## Screening crystals that contain magnesium for a target elastic constant C33

Aim: among 15 crystals that contain magnesium, find one with an elastic constant C33 of 30 GPa, within 6 GPa. Candidates are calculated one by one with PET-OMat-S in UPET.

Candidates and their mean nearest-neighbour distance from prior calculations:

| candidate | mean nearest-neighbour distance (Å) |
|---|---|
| KMgBi (P4/nmm) | 3.26 |
| MgCd2Se2S (P-3m1) | 2.77 |
| Mg3BeO4 (I-42m) | 1.81 |
| MgCuPCl (P4/mmm) | 2.44 |
| CaMg2N2 (P-3m1) | 2.23 |
| LiMgAs (P4/nmm) | 2.63 |
| Y2MgTiS6 (P-6m2) | 2.51 |
| LiMgSb (P4/nmm) | 2.83 |
| Mg4Cd4Se3S5 (R3m) | 2.54 |
| LiMgP (P4/nmm) | 2.54 |
| MgZn2Hg2Te5 (I-4m2) | 2.76 |
| MgCo6Si6 (P6/mmm) | 2.36 |
| MgCd4O5 (I-4m2) | 2.16 |
| NaMgSb (P4/nmm) | 3.01 |
| MgPb2Te2Se (I4/mmm) | 2.89 |

Earlier results for crystals that contain magnesium show that a larger mean nearest-neighbour distance mostly goes with a lower elastic constant C33. This guides the choice of the next candidate.

Starting with MgCuPCl, the elastic constant C33 comes out as 186 GPa. A larger mean nearest-neighbour distance should lower the result. Candidate MgPb2Te2Se (2.89 Å) gives 81 GPa. From a linear estimate the target lies at a mean nearest-neighbour distance of about 3.11 Å. NaMgSb, with 3.01 Å, comes nearest of those left and gives 47 GPa. The result is too high. The next candidate is KMgBi, with a larger mean nearest-neighbour distance of 3.26 Å. It gives 28 GPa. This crystal meets the target within tolerance, found after four runs. End of search.